**A target Fermi velocity among crystals that contain cadmium**

Which of 8 crystals that contain cadmium has a Fermi velocity of 2.78 ×10⁵ m/s, within 0.30 ×10⁵ m/s? The Fermi velocity is calculated with MS2 in VASP 6.6.1, one candidate at a time. Each candidate's mean nearest-neighbour distance is already known from earlier calculations, as listed below.

```
candidate     structure  mean nearest-neighbour distance (Å)
CdNi2Ru         Heusler                               2.5826
Li2MgCd         Heusler                               2.8659
CaCd2            I4/mmm                               3.0930
Cd2Pt      antifluorite                               2.7480
ZrCdCu2         Heusler                               2.7333
CdO           rock salt                               2.3598
CdSnSe2          P4/mmm                               2.8984
CdSe          rock salt                               2.8328
```

Among crystals that contain cadmium, a larger mean nearest-neighbour distance has mostly gone with a higher Fermi velocity in earlier results. The choice follows this trend.

The first candidate is CdO, with a Fermi velocity of 2.21 ×10⁵ m/s.

Too low. Next comes CdNi2Ru, with a larger mean nearest-neighbour distance of 2.5826 Å. Result: 2.58 ×10⁵ m/s.

The result lies within the tolerance, so this is the crystal being sought.